The aim is to find the pressure that brings the change in volume per atom of ScN (rock salt) to -8.334 %, to within 0.300 %. Calculations use PET-OMAD-S in UPET. Any run has to use one of 5, 10, 15 and 20 GPa.

Starting at 15 GPa, the calculation yields -6.434 %. That is too high, and one run does not show which way to go, so a second run follows at 10 GPa. It gives -4.588 %. Next, a linear estimate: about 20.1 GPa. The nearest available setting is 20 GPa, and it gives -8.161 %. The target of -8.334 % is thus met within the tolerance after three runs.